We want the strain along [010] under uniaxial stress at which Si3C2 (Cm) has a volume per atom of 12.11 Å³. A deviation of up to 0.01 Å³ is acceptable. The calculations use PBE in GPAW. Runs are available only at -1.6, -0.8, 0, +0.8 and +1.6 %.

First run: at 0 %, the result is 12.01 Å³. So far the value is too low. We know that stretching a crystal usually gives it more volume. The search therefore moves to +0.8 %. The result is 12.08 Å³. We moved in the right direction, but too little. The next setting, +1.6 %, goes further. The result is 12.15 Å³. Consider the neighbours +0.8 % and +1.6 %. One result lies below 12.11 Å³, the other above. Both lie outside the tolerance. The closer of the two is +0.8 %, at 12.08 Å³. Drawing a straight line between them gives about +1.14 % for the target.